**Density of YSc3AlN5 (Imm2) as a function of biaxial strain in the (010) plane**

The search described here concerns the biaxial strain in the (010) plane at which the density of YSc3AlN5 (Imm2) attains 4.712 g/cm³, allowing a deviation of 0.010 g/cm³. It relies on calculations with PBEsol, run in VASP. The set of permitted settings comprises -1.2, 0, +1.2 and +2.4 % and nothing beyond these.

At +1.2 %, the first run produces a value of 4.628 g/cm³. It is known that stretching a crystal usually lowers its density. As the value at this stage is too low, the search proceeds to -1.2 %, which gives 4.787 g/cm³. A straight line through the last two runs reaches the target at about -0.1 %. The nearest available setting is 0 %, which gives 4.707 g/cm³. The target is thereby reached within the tolerance, and the search closes after three runs.